We seek the pressure at which the density of MgTiO3 (P4mm) reaches 3.42 g/cm³ within 0.02 g/cm³, using calculations with LDA in ABINIT 10.8.3. Runs exist for 0, 5, 10 and 15 GPa and for no other setting.

The calculation at 5 GPa comes first and gives 3.61 g/cm³.
The value so far is too high. Since pressure raises the density, the next setting is 0 GPa, which gives 3.42 g/cm³.
This is within tolerance of the target, and the search ends.